Task: among 14 crystals that contain phosphorus, find one with a band gap of 0.269 eV, within 0.050 eV. I compute one candidate at a time, using WC in GPAW 26.7.0. Before computing the values, I relaxed the structures with r2SCAN.

The table gives the known mean atomic mass of every candidate.

```
candidate        structure  mean atomic mass (u)
AlGeP                 P3m1                 43.53
WMoBiP3                 Cm                 96.95
Al4As3P               Pmm2                 45.46
AlIn5P6               Pmm2                 65.58
TaNbP2                Pmmn                 83.95
Ga3In5Sb5P3             Pm                 92.81
GaIn3As3P             Pmm2                 83.74
KP2            cubic Laves                 33.68
GaInP2               P-4m2                 61.62
GaIn5As2P4              P1                 76.46
Ga5As2P3                C2                 59.14
MgSiP2               I-42d                 28.58
AlPSe4                 I-4                 62.31
Ti3Ag2P6TeO24           R3                 29.35
```

Previous results for crystals that contain phosphorus link mean atomic mass and band gap. Those with a higher mean atomic mass mostly have a smaller band gap, and I choose on that basis.

The first calculation, for AlIn5P6, gives 0.774 eV.

That is above the target. Next is GaIn3As3P, with a higher mean atomic mass of 83.74 u. Result: 0.000 eV.

A linear estimate gives a mean atomic mass of about 77.43 u. Among the remaining candidates, GaIn5As2P4 is closest with 76.46 u. It gives 0.235 eV.

This is the crystal I was looking for.